The target is a mean nearest-neighbour distance of 2.583 Å for LaIr3Si2 (P6/mmm), within 0.001 Å, and the variable to adjust is the biaxial strain in the (0001) plane. Each run was a calculation with PBE in VASP. For this part of the report, the only settings that could be modelled were -3, -2, -1 and 0 %.

I started at 0 %, which gives 2.598 Å.

It is known that stretching a crystal usually moves its atoms apart. As the result up to this point was too high, this pointed towards -1 %, which gave 2.592 Å.

The value moved towards the target without reaching it, so -3 % was tried next and gives 2.581 Å.

The target lies between the results at -3 % and -1 %, so the next run was at -2 %, between the two. It gives 2.587 Å.

None of the available settings met the tolerance. The target, 2.583 Å, lies between the results for -3 % and -2 %, two neighbouring settings, and -3 % comes closest with 2.581 Å. Drawing a straight line between the two results gives an estimate of about -2.7 % for the target.

All the calculations mentioned so far are collected in the table below, in chronological order.

```
strain (%)	mean nearest-neighbour distance (Å)
0	2.598
-1	2.592
-3	2.581
-2	2.587
```